This search asks which of 13 sheets that contain gallium has a band gap of 2.4 eV, within 0.1 eV. We calculate the band gap with LDA in VASP 6.6.1, one candidate at a time. Earlier calculations supply these values of the mean nearest-neighbour distance for the candidates:

| candidate | form | mean nearest-neighbour distance (Å) |
|---|---|---|
| GaCuAsCl | single layer | 2.3794 |
| Ga4TeSeS2 | single layer | 2.4018 |
| GaSb | single layer | 2.5112 |
| GaP | single layer | 2.2222 |
| Ga2TeS | single layer | 2.4386 |
| GaSe | turned 180°, Se over Se | 2.4208 |
| GaSnSbTe4 | single layer | 2.9295 |
| GaN | single layer | 1.8231 |
| GaAs | single layer | 2.3107 |
| Ga2TeSe2 | single layer | 2.5849 |
| GaInS2 | turned 180°, S over a hollow | 2.4095 |
| GaInSe2 | 4 layers | 2.5330 |
| Ga2TeSe | 2 layers | 2.4738 |

Among sheets that contain gallium, a larger mean nearest-neighbour distance mostly goes with a smaller band gap, according to earlier results. The search uses this to pick candidates.

First, we calculate GaSb and obtain 0.0 eV. Since the value is too low, we move to a smaller mean nearest-neighbour distance and calculate GaN (1.8231 Å), which yields 2.4 eV. This is the crystal the search looks for, so the search stops.